I searched 13 crystals that contain indium for a band gap of 3.37 eV within 0.10 eV. The band gap of each candidate was computed individually with r2SCAN in VASP. The crystal structures were relaxed beforehand with a different method, PBEsol. The mean atomic mass of each candidate is already known and is listed below.

```
candidate,structure,mean atomic mass (u)
In3SbPN,P3m1,85.20
Sc3GaIn2N6,P2/m,43.19
Al2GaInO6,P-3m1,33.45
In2AuSn2,I4mm,132.81
GaIn5As5N,Cm,86.04
Ga2InSb3,C222_1,103.26
In6As5P,P3m1,91.21
GaIn3Te3S,P1,103.63
GaInP2,P-4m2,61.62
In6WO12,R-3,56.04
In2Fe4Co,R-3m,73.14
Ga3In2P5,R3m,59.37
ZnIn2Se4,Aem2,87.27
```

The choice was guided by earlier results for crystals that contain indium, in which a higher mean atomic mass mostly came with a smaller band gap.

I began with Ga3In2P5, which gave 1.23 eV.

To bring the value up, I chose Al2GaInO6, whose mean atomic mass is lower at 33.45 u. Its result was 3.36 eV.

Its value matches the target of 3.37 eV within the tolerance, so this is the crystal I was looking for.